Ionisation energy as a criterion for choosing among films with (11-20) faces

Among 11 films with (11-20) faces, one is sought whose ionisation energy equals 5.041 eV to within 0.050 eV. Candidates are calculated in turn with PBEsol, using GPAW.

Earlier calculations provide the band gap for every candidate. These values are given in the following table.

\begin{tabular}{lrrr}
\hline
candidate & crystal structure & film & band gap (eV) \\
\hline
Y2H2C(11-20) & P-3m1 & 3.6 Å & 0.8 \\
Si5Ge(11-20) & P3m1 & 7.8 Å, H-capped & 1.1 \\
GeSn(11-20) & R-3m & 8.6 Å, H-capped & 0.5 \\
LiCuBrCl(11-20) & P3m1 & 3.9 Å & 2.5 \\
Ca2TeSe(11-20) & R3m & 9.5 Å & 2.4 \\
MgSiAs2(11-20) & P3m1 & 8.0 Å & 0.6 \\
GaCuSeS(11-20) & P3m1 & 5.8 Å & 0.7 \\
Cs2NaBr3(11-20) & P-3m1 & 4.7 Å & 4.1 \\
SrCdF4(11-20) & R-3m & 4.0 Å & 4.5 \\
Si3Sn(11-20) & R3m & 4.0 Å, H-capped & 2.0 \\
ZnHgTeSe(11-20) & R3m & 6.4 Å & 1.2 \\
\hline
\end{tabular}

Within films with (11-20) faces, earlier calculations show that a higher ionisation energy mostly accompanies a larger band gap. Candidates are chosen with this in mind.

1. For LiCuBrCl(11-20), the first candidate, the calculation yields 5.148 eV.
2. This is too high, so a crystal with a smaller band gap is taken next: Si3Sn(11-20), whose band gap is 2.0 eV. It gives 5.034 eV.

This value agrees with the target of 5.041 eV within the tolerance, so this crystal is the one sought.